## A wanted mean nearest-neighbour distance for BaCaZr2O6 (P4/mmm) by adjusting the pressure

Calculations with PBE in VASP are used to find the pressure at which the mean nearest-neighbour distance of BaCaZr2O6 (P4/mmm) equals 2.2281 Å within 0.0020 Å. Runs are restricted to 0, 2.5, 5 and 10 GPa, and the search is confined to these settings.

Starting at 0 GPa, the result is 2.2505 Å. It is known that pressure usually brings the atoms closer together. Because the current value is too high, the next run used 5 GPa and obtained 2.2276 Å. Since the result is within the tolerance, the search ends. Interpolating between the runs places exactly 2.2281 Å near 4.89 GPa.